Which of the crystals that contain phosphorus reaches the wanted effective electron mass?

Among 8 crystals that contain phosphorus, we look for an effective electron mass of 0.30 mₑ, within 0.02 mₑ. One candidate at a time, PBEsol calculations in VASP give the effective electron mass.

The table below lists the minimum direct gap of each candidate from earlier calculations.

| candidate | structure | minimum direct gap (eV) |
|---|---|---|
| ZnAgPO4 | I-4 | 2.260 |
| Al4GaP5 | R3m | 2.097 |
| Ga8As5P3 | P2 | 0.920 |
| AlIn5As3P3 | P3m1 | 0.300 |
| NaSrP | half-Heusler | 1.804 |
| BaGeP2O8 | C2/m | 4.503 |
| Li4CdP2 | R-3m | 1.417 |
| Ca4SbPO | I4mm | 1.215 |

For crystals that contain phosphorus, earlier results link a larger minimum direct gap to a larger effective electron mass in most cases, and we pick candidates accordingly.

For Ga8As5P3, the first candidate, we get 0.06 mₑ.

The result is too low. Next comes ZnAgPO4, whose minimum direct gap is larger at 2.260 eV, and it yields 0.43 mₑ.

From the last two points, a straight line gave about 1.789 eV for the minimum direct gap at the target. NaSrP, with 1.804 eV, was nearest among those left and gave 0.21 mₑ.

Fitting a straight line to the last two results gives about 1.991 eV for the minimum direct gap. The closest candidate left is Al4GaP5 (2.097 eV), which yields 0.33 mₑ.

This search finds no match. Going by the results and the rule that guides the search, the wanted minimum direct gap lies between 1.804 eV and 2.097 eV. None of the candidates we have not yet tried fall in that window. The best result remains Al4GaP5's, at 0.33 mₑ.